## Target minimum direct gap among crystals that contain germanium

One candidate at a time, PBEsol+D3(BJ) calculations in GPAW 26.7.0 give the minimum direct gap of 10 crystals that contain germanium, until one reaches 1.736 eV within 0.100 eV. The table lists the formation energy of the candidates, taken from earlier calculations.

```
candidate,structure,formation energy (eV/atom)
Li2MgGeO4,C2/m,-2.28
Li2CdGeO4,C2/m,-1.77
GePbC2,P-4m2,0.97
GeC,P6_3/mmc,0.95
Li2ZnGeO4,C2/m,-1.91
GeO2,Fd-3m,-1.45
GeC,zinc blende,0.34
GeC,P3m1,0.34
GeC,wurtzite,0.35
GeSnC2,P-4m2,0.57
```

For crystals that contain germanium, earlier results show that a higher formation energy mostly goes with a smaller minimum direct gap, and the choice of candidates follows this.

GeC (zinc blende) comes first and gives 3.519 eV. Too high, so we move to a higher formation energy: GePbC2, with 0.97 eV/atom, gives 0.585 eV. A straight line through the last two results puts the target at a formation energy of about 0.72 eV/atom. Of those left, GeSnC2 comes nearest (0.57 eV/atom) and gives 1.528 eV. The last two results, joined by a straight line, point to a formation energy of about 0.48 eV/atom. The nearest candidate left is GeC (wurtzite) (0.35 eV/atom), which gives 2.969 eV. Of the values computed in four runs, the one for GeSnC2 (1.528 eV) came closest. By those results and the search rule, the wanted crystal should have a formation energy between 0.35 eV/atom and 0.57 eV/atom. No untried candidate falls there, so the search ends without a result.